Our aim is to find the biaxial strain in the (010) plane at which MgHfSi2O7 (C2) has a minimum direct gap of 4.544 eV, within 0.010 eV. To this end we carry out a series of PBEsol calculations in SIESTA 5.4.2. The geometries entering these calculations come from a prior relaxation with PBE. In answering this, we are restricted to the settings at which a run can be made, namely -2.4, -1.2, 0, +1.2 and +2.4 %.

The search opens with a run at +1.2 %, which gives 4.761 eV. We are above the target and need a second point to see which way to go. At -1.2 % the calculation gives 4.642 eV. A linear estimate from the last two runs places the target near -3.2 %. The nearest setting we can use is -2.4 %, and there the calculation gives 4.549 eV. The result therefore lies close enough to the target of 4.544 eV, and we stop after three runs.